Target transverse speed of sound across crystals that contain vanadium

The aim is to find, among 13 crystals that contain vanadium, one with a transverse speed of sound of 5.343 km/s, within 0.100 km/s. Candidates are calculated one by one with PET-OMat-S in UPET.

Earlier calculations provide these volumes per atom for the candidates:

| candidate | volume per atom (Å³) |
|---|---|
| TaVRh2 (P4/mmm) | 14.79 |
| V2CrRh5 (Imm2) | 13.59 |
| SrVAs2 (P2_1/c) | 27.35 |
| TaVC2 (I4_1/amd) | 10.27 |
| VMoB2 (Amm2) | 9.74 |
| Ta2V2Si4As3P (I4mm) | 15.13 |
| VMn3Fe4Co4Si4 (P-43m) | 11.08 |
| Li2VS2 (P-4m2) | 18.37 |
| NbV3W2C3 (R3) | 12.05 |
| NbVN2 (Imm2) | 9.94 |
| VGeO4 (I4_1md) | 10.01 |
| KVH3 (cubic perovskite) | 12.08 |
| Ti2VCN2 (P3m1) | 9.48 |

In earlier results for crystals that contain vanadium, those with a larger volume per atom mostly have a lower transverse speed of sound. The choice of candidate follows this trend.

For Ta2V2Si4As3P, the first candidate, the transverse speed of sound comes out as 3.798 km/s. A smaller volume per atom should raise the result, so Ti2VCN2 (9.48 Å³) follows and gives 5.353 km/s. This is the crystal the search was looking for.